Tuning the mean nearest-neighbour distance of MgCdGe2P4 (I-4) by biaxial strain in the (001) plane

The aim was to find the biaxial strain in the (001) plane at which MgCdGe2P4 (I-4) attained a mean nearest-neighbour distance of 2.3936 Å within 0.0020 Å. Calculations were performed with PET-OMat-S in UPET. Only the settings -2.4, -1.2, 0, +1.2 and +2.4 % were available for the calculations.

At 0 %, the initial run resulted in 2.4099 Å.
The value obtained so far was too high. Since stretching a crystal usually moves its atoms apart, the search moved to −2.4 %, which gave 2.3941 Å.
This met the target of 2.3936 Å within the tolerance, completing the search after two runs.